Of 11 crystals that contain boron, we looked for one with a band gap of 2.310 eV to within 0.090 eV, calculating the band gap with PBE in ABINIT for one candidate at a time. All structures had first been relaxed with PBEsol. Each candidate's mean atomic mass, known beforehand, is listed here.

\begin{tabular}{lrr}
\hline
candidate & structure & mean atomic mass (u) \\
\hline
LuB2 & P6/mmm & 66 \\
InBAsN & P3m1 & 54 \\
ScAlB2N4 & R3m & 19 \\
CrAlB3 & Cm & 22 \\
GaB3P4 & P-43m & 28 \\
HfB2 & P6/mmm & 67 \\
AlBAs2 & R3m & 47 \\
AlBN2 & R3m & 16 \\
ScBN2 & P3m1 & 21 \\
LuHf2B6 & R-3m & 66 \\
AlBP2 & R3m & 25 \\
\hline
\end{tabular}

Earlier results for crystals that contain boron showed that those with a higher mean atomic mass mostly had a smaller band gap, and this guided the choice.

1. First, LuB2 was calculated and gave 0.000 eV.
2. Since the result was too low, we chose AlBP2, with a lower mean atomic mass of 25 u. It gave 0.455 eV.
3. Too low: the next choice was ScAlB2N4, whose mean atomic mass was lower at 19 u. The result was 2.325 eV.

With this result the crystal was identified, and the search was complete.